### Screening of crystals that contain gallium for a target value of elastic constant C33

The aim is to identify which of 8 crystals that contain gallium has an elastic constant C33 of 331.9 GPa, within 8.0 GPa. The elastic constant C33 is calculated for one candidate at a time with MACE-MPA-0 in MACE.

Earlier calculations provide the mean nearest-neighbour distance for every candidate, as shown below.

```
candidate	structure	mean nearest-neighbour distance (Å)
AlGaS3	R-3c	2.274
Al2Ga3As4N	R3m	2.330
VGaO3	R3c	1.951
GaPb2	I4/mmm	3.216
ScGaO3	R3c	1.976
Na2GaInS4	I-4	2.452
Al2Ga2Pd7	P-6m2	2.578
GaInCu2O4	P-3m1	1.926
```

In earlier results for crystals that contain gallium, the mean nearest-neighbour distance and the elastic constant C33 mostly move in opposite directions: a larger mean nearest-neighbour distance goes with a lower elastic constant C33. This trend is used in selecting the next candidate.

The search begins with Al2Ga3As4N, giving 144.7 GPa.

Being below the target, the result points to a smaller mean nearest-neighbour distance. For GaInCu2O4 (mean nearest-neighbour distance 1.926 Å), the calculation gave 336.9 GPa.

A suitable crystal has been found in GaInCu2O4, with 336.9 GPa, after two runs in total.